The question here is which biaxial strain in the (001) plane gives Si9Ge5 (C2) a mean nearest-neighbour distance of 2.4046 Å, within 0.0010 Å. It is answered by a series of PBE calculations in GPAW 26.7.0. Calculations are available only at the settings -0.8, 0, +0.8 and +1.6 %.

The first run, at 0 %, gives 2.3963 Å. At this stage the value was too low. It is known that stretching a crystal usually moves its atoms apart. The search therefore turned to +0.8 %, and the result was 2.4039 Å. Since this value is within the tolerance of the target value, no further runs are needed.